Exercise: which of 10 crystals of space group P2 that contain oxygen has a transverse speed of sound of 3.695 km/s, within 0.040 km/s? The transverse speed of sound is calculated one candidate at a time with MACE-MPA-0 in MACE. The candidates and their known mean atomic masses:

| candidate | mean atomic mass (u) |
|---|---|
| Zr3HfO8 | 48.3 |
| Zr2TiSi3O12 | 28.1 |
| Ba2ZnHgO4 | 75.6 |
| ZrHfSiGeO8 | 41.5 |
| MgZrTa2O8 | 50.5 |
| CaHfTa2O8 | 59.0 |
| MgHfTa2O8 | 57.7 |
| HfTa2NiO8 | 60.6 |
| Si3SnO8 | 27.6 |
| MgTiTa2O8 | 46.8 |

In earlier results for crystals of space group P2 that contain oxygen, crystals with a higher mean atomic mass mostly have a lower transverse speed of sound. This rule, which applies to crystals of space group P2 that contain oxygen, directs the search.

We begin with Zr3HfO8 and obtain 3.260 km/s.

The result falls short of the target. We therefore choose ZrHfSiGeO8, whose mean atomic mass is lower (41.5 u), and obtain 3.706 km/s.

The search therefore ends with this crystal.